The strain along [110] under uniaxial stress at which CoSi2 (fluorite) attains a chosen volume per atom

Using the unnamed code with LDA, we looked for the strain along [110] under uniaxial stress at which CoSi2 (fluorite) attains a volume per atom of 12.295 Å³, accepting results within 0.010 Å³. Runs are available at -3, -1.5, 0, +1.5 and +3 % and at no other settings.

Beginning at 0 %, we find 12.224 Å³.
The value so far is too low. Since stretching a crystal usually gives it more volume, the next run moved to +1.5 %, which gave 12.290 Å³.
This meets the target of 12.295 Å³ within the tolerance, which concludes the search.